### ScVAs2 (R-3m): adjusting biaxial strain in the (0001) plane to reach a chosen in-plane stress

At which biaxial strain in the (0001) plane does the in-plane stress of ScVAs2 (R-3m) come to 1.758 GPa, within 0.200 GPa? We answer this with PET-OMat-S runs in UPET. The only settings we can calculate are -1.6, -0.8, +0.8 and +1.6 %.

The run at -0.8 % gives -1.030 GPa. We know that more stretching needs more tensile stress. With the value too low, the next setting is +0.8 %, and it returns 0.864 GPa. From the last two runs a straight line gives roughly +1.56 %. We take +1.6 % as the nearest setting. Result: 1.666 GPa. The value is close enough to 1.758 GPa, so the search closes after three runs.